# Tuning the volume per atom of KF (rock salt) through the pressure

The question was at which pressure the volume per atom of KF (rock salt) reached 18.7 Å³, within 0.2 Å³. We answered it with MS2 calculations in GPAW 26.7.0. Runs were possible only at 0, 4, 8 and 12 GPa.

At 12 GPa, the first run gave 15.3 Å³. The current value was too low. The next step followed from the fact that pressure lowers the volume per atom. We chose 8 GPa. It gave 16.1 Å³. The last step went the right way but not far enough. The next run was at 4 GPa. It gave 17.2 Å³. The linear estimate from the last two runs was about -1.5 GPa. The nearest setting we could use was 0 GPa. There the value was 18.8 Å³. This lay within the tolerance of the target, so we stopped.